The aim was to find the biaxial strain in the (0001) plane that brings the mean nearest-neighbour distance of ZnS (P6_3mc) to 2.3240 Å, within 0.0009 Å. I calculated it with PET-MAD-S 1.6+D3(BJ) in UPET. My runs can be set up at -1.6, -0.8, 0, +0.8 and +1.6 % and nowhere else.

My first run was at 0 %, and the result is 2.3214 Å. The current value is too low. From physics, stretching a crystal usually moves its atoms apart. The next setting is therefore +1.6 %, and there the value is 2.3268 Å.

Taking the last two runs and joining them by a straight line gives about +0.77 % for the target. Running +0.8 %, the closest available, gives 2.3245 Å. That result lies close enough to the target of 2.3240 Å, and the search stops after three runs.